We looked for a crystal with a density of 4.97 g/cm³, give or take 0.20 g/cm³, among 16 crystals of space group P4/nmm. Candidates were calculated one by one with PBE in VASP 6.6.1. Here is the mean atomic mass of every candidate, known beforehand:

| candidate | mean atomic mass (u) |
|---|---|
| HfGeF | 90.04 |
| ScGaS | 48.91 |
| Zn2S | 54.27 |
| PbSe | 143.09 |
| In3SbAs2 | 102.68 |
| SiSnSeS2 | 57.98 |
| RbBr | 82.69 |
| Ta2C | 124.64 |
| ZrSiS | 50.46 |
| GeBi5O | 161.93 |
| CsRh2 | 112.91 |
| ZnB2P | 29.49 |
| GaC2 | 31.25 |
| LaHfO | 111.13 |
| BiAsS | 105.32 |
| Sc2Os | 93.38 |

The choice is guided by earlier results for crystals of space group P4/nmm, where the density is mostly higher when the mean atomic mass is higher. We start with ScGaS, which gives 4.45 g/cm³. Since that is too low, we pick Zn2S, whose mean atomic mass is higher at 54.27 u. Its result is 4.95 g/cm³. This crystal is the one we were after, and the search ends.